The task is to pick, from 13 crystals of space group Cm, a crystal whose transverse speed of sound is 2.20 km/s, give or take 0.07 km/s. Each candidate is calculated in turn with SevenNet-0, using SevenNet 0.13.0.

For each candidate, the volume per atom is already known from earlier calculations. The table that follows lists them.

| candidate | volume per atom (Å³) |
|---|---|
| K3TaNb2O9 | 13.5 |
| LuAlGaInO6 | 12.0 |
| Al2In3BP6 | 21.5 |
| AlGaIn2S6 | 21.9 |
| Li7AgO4 | 9.7 |
| NbSb3O10 | 14.5 |
| Mg3Zn2CdO6 | 13.0 |
| Hf3VO8 | 14.1 |
| Si2GeO6 | 9.0 |
| CoNi2RuSi8 | 13.7 |
| Al4Sb3As | 28.3 |
| Si5Ge3PbC3 | 16.2 |
| LaGdY10 | 33.0 |

Earlier calculations on crystals of space group Cm show a trend that guides our choice: crystals of this kind with a larger volume per atom mostly have a lower transverse speed of sound.

The first candidate is NbSb3O10. Its transverse speed of sound comes out as 2.28 km/s. The result is above the target. Moving to a larger volume per atom leads to Si5Ge3PbC3, whose volume per atom is 16.2 Å³. The calculation gives 2.24 km/s. Because this result is within the tolerance, this crystal is the one we were looking for.